The search covers 11 crystals that contain lead. Target: a maximum zone-centre phonon frequency without LO shift of 733.3 cm⁻¹, within 20.0 cm⁻¹. Each candidate is calculated in turn, with PBEsol in the unnamed code.

Earlier calculations give the bulk modulus of each candidate:

\begin{tabular}{lr}
\hline
candidate & bulk modulus (GPa) \\
\hline
Ba2TiPbO6 (Fm-3m) & 147.7 \\
SrTi2PbO6 (P4/mmm) & 188.2 \\
Ge11Pb (P3m1) & 61.4 \\
MgPb2S3 (P-3m1) & 65.0 \\
SnPbC2 (P3m1) & 114.9 \\
WPbS4 (I4\_1/a) & 41.0 \\
AuPb (NiAs type) & 73.9 \\
Pb5SeS4 (C2/m) & 58.5 \\
CsPbI3 (cubic perovskite) & 17.4 \\
Cu2PbS2 (I4/mmm) & 83.7 \\
Lu2Pb2O7 (C2/m) & 96.9 \\
\hline
\end{tabular}

Earlier results cover crystals that contain lead. In these, the maximum zone-centre phonon frequency without LO shift is mostly higher where the bulk modulus is higher. The search uses this as a guide.

The search starts with WPbS4. The result is 467.7 cm⁻¹. That is too low. The next candidate has a higher bulk modulus: Cu2PbS2, at 83.7 GPa. It gives 290.5 cm⁻¹. The result for Cu2PbS2 moved away from the target. This goes against the rule of thumb. The bulk modulus alone does not decide the outcome. Since the result is too low, the next candidate has a higher bulk modulus. It is SrTi2PbO6, whose bulk modulus is 188.2 GPa. The calculation gives 723.1 cm⁻¹. This crystal meets the target of 733.3 cm⁻¹. The search stops.